## Finding the share of Zn replaced by Hg at which Zn2TeS (P3m1) reaches a set lattice parameter c

The task is to find the share of Zn replaced by Hg at which Zn2TeS (P3m1) has a lattice parameter c of 6.69 Å, to within 0.02 Å. I use Stillinger-Weber in LAMMPS 22 Jul 2025 for the runs. Calculations can be run at 0, 25, 50, 75 and 100 %, but not at values in between or beyond these.

At 25 %, the first calculation yields 6.81 Å. Too high so far. I need a second point to see the direction, and the run at 50 % gives 6.90 Å.

The direction was wrong, so the next run is at 0 %, on the other side. It yields 6.69 Å. The search is complete after three runs, as the result falls within the tolerance.